Selecting from crystals of space group P-3m1 that contain platinum by Young's modulus

Which of 11 crystals of space group P-3m1 that contain platinum has a Young's modulus of 115 GPa? A deviation of up to 5 GPa is accepted. The Young's modulus is computed with EAM in LAMMPS 22 Jul 2025, for one crystal after another.

Earlier calculations provide the starting data. The table lists the mean nearest-neighbour distance for each candidate.

\begin{tabular}{lr}
\hline
candidate & mean nearest-neighbour distance (Å) \\
\hline
Cu9Au2Pt & 2.60 \\
AlCu2Pt & 2.62 \\
Fe8Ni3Pt & 2.53 \\
Co2Ni9Pt & 2.48 \\
Fe3Co2Pt & 2.44 \\
Ag5Pt & 2.82 \\
Cu5Pt & 2.55 \\
Co3Pt2 & 2.53 \\
FePt5 & 2.67 \\
Fe2Co3Pt & 2.42 \\
Fe2Ni9Pt & 2.47 \\
\hline
\end{tabular}

Among crystals of space group P-3m1 that contain platinum, a larger mean nearest-neighbour distance mostly goes with a lower Young's modulus. The search uses this to choose the next candidate.

The search starts with Fe2Co3Pt. The result is 216 GPa.

The target is lower than this result. The next choice is AlCu2Pt, whose mean nearest-neighbour distance is larger, at 2.62 Å. It gives 68 GPa.

A straight line through the last two results puts the target at a mean nearest-neighbour distance of about 2.56 Å. Among the remaining candidates, Cu5Pt comes nearest, at 2.55 Å. It gives 113 GPa.

The target of 115 GPa is met by this crystal. The search stops after three runs.